We look for the biaxial strain in the (001) plane that gives BaTiO3 (P4mm) a strain normal to the plane of 1.74 %, within 0.10 %, using PW91 calculations in SIESTA. Runs can only be set up at the following settings: -1, -0.5, +0.5 and +1 %.

We start at +0.5 % and obtain -0.53 %. So far the result is too low, and it is known that a crystal that is stretched in a plane usually gets thinner across it. The search therefore continues with -0.5 % and obtains 1.08 %.

Next, a linear estimate from the last two runs gives about -0.91 %, so the run is made at -1 %. It gives 1.74 %. With this, the result is within the tolerance and we stop after three runs.

To summarise, the next table shows all of these runs in the order they were performed.

| strain (%) | normal strain (%) |
|---|---|
| 0.5 | -0.53 |
| -0.5 | 1.08 |
| -1 | 1.74 |